## The lattice parameter a of BiFeO3 (R3c) as a function of pressure

I now ask what pressure brings the lattice parameter a of BiFeO3 (R3c) to 5.5425 Å, allowing a tolerance of 0.0080 Å. To find out, I carried out a series of PBE calculations in VASP. Calculations are available only at the following settings: 0, 5, 10, 15 and 20 GPa.

A first calculation at 0 GPa yields 5.6188 Å. The search has so far produced a value that is too high. As pressure usually shortens the lattice parameters, the setting to try next is 10 GPa. Its result is 5.5233 Å.

The target thus lies between the results at 0 GPa and 10 GPa, so I tried 5 GPa, which lies between them. It gives 5.5647 Å. The closest I can get is 10 GPa, which gives 5.5233 Å. The target of 5.5425 Å lies between the results for 5 GPa and 10 GPa, neighbouring settings with no other available setting between them, and neither is within the tolerance. Joining the two results by a straight line, I find the target at about 7.7 GPa.